# Finding the strain along [11-20] under uniaxial stress that gives GaInSb2 (R3m) a chosen volume per atom

We want the strain along [11-20] under uniaxial stress at which GaInSb2 (R3m) has a volume per atom of 31.31 Å³, within 0.03 Å³. To find it, runs are made with PBEsol in VASP 6.6.1. The choice of settings is limited to -2, -1, 0, +1 and +2 %, and no further values can be calculated.

We begin at 0 %, which gives 31.60 Å³. The current value is too high. It is known that stretching a crystal usually gives it more volume, so the appropriate next step is -1 %, for which the value is 31.45 Å³. The last two points, joined by a straight line, reach the target at about -1.9 %. The closest available setting, -2 %, gives 31.30 Å³. Since this is close enough to 31.31 Å³, the search ends at this point.